Debye temperature as the selection criterion among crystals that contain strontium

Among 12 crystals that contain strontium, one with a Debye temperature of 317.91 K, within 10.00 K, was sought. Candidates were calculated one after another with PBEsol in the unnamed code. The candidates and their known mean atomic masses are listed below.

```
candidate              mean atomic mass (u)
Sr3MgO4 (P4/mmm)                      43.90
Sr3ZrTiRuO9 (P3m1)                    43.13
Sr4MnPdO6 (C2/m)                      50.65
SrW2O6 (C2/m)                         61.25
SrGa2Ir3 (P6/mmm)                    133.95
SrHf2PbO6 (Imm2)                      74.78
SrCa2F6 (P-3m1)                       31.31
Sr3Ti2RuO9 (P-3m1)                    40.24
SrB2C2 (I4/mcm)                       26.65
Sr3TaAl3Si2O14 (P321)                 35.00
Sr3V2O8 (R-3m)                        37.90
BaSrCu2S2F2 (P4mm)                    56.77
```

The search drew on earlier results for crystals that contain strontium, in which a higher mean atomic mass mostly coincided with a lower Debye temperature. For SrHf2PbO6, the first candidate, the result was 413.68 K. Above target, so the search moved to a higher mean atomic mass: SrGa2Ir3 (133.95 u) gave 320.48 K. The match was found here, after two runs.